Goal: find which of 11 crystals that contain tantalum comes to a maximum atomic spin moment of 1.084 μB, within 0.070 μB. I ran PBE in FLEUR, one candidate after another. All structures come from an earlier relaxation with PBEsol. Earlier calculations already give the density of states near the Fermi level for all candidates. Here they are:

```
candidate   structure  DOS within 0.2 eV of the Fermi level (states/eV per atom)
TaCrC2         P4/mmm                                                      0.567
Ta2CrN3         P-62m                                                      0.277
TaAl2Co        I4/mmm                                                      0.985
TaMnC           I-4m2                                                      0.587
TiTaCo2        P4/mmm                                                      1.137
TaCrN2          P-6m2                                                      0.605
Ta4CoRuMo2       R-3m                                                      0.457
TaMnGa2          Cmmm                                                      0.559
TaVS2            R-3m                                                      1.024
Ba2TaVO6       P4/mmm                                                      0.269
TaVFe2         P4/mmm                                                      0.977
```

Earlier results for crystals that contain tantalum show that those with a higher density of states near the Fermi level mostly have a smaller maximum atomic spin moment. I used this to guide the choice.

I started with TaAl2Co, which gives 0.398 μB. Below the target, so I went to a lower density of states near the Fermi level. TaCrN2 (0.605 states/eV per atom) gives 0.748 μB. Too low. I moved to Ta4CoRuMo2, whose density of states near the Fermi level is lower at 0.457 states/eV per atom, and got 1.092 μB. This crystal is the match, and the search is finished after three runs.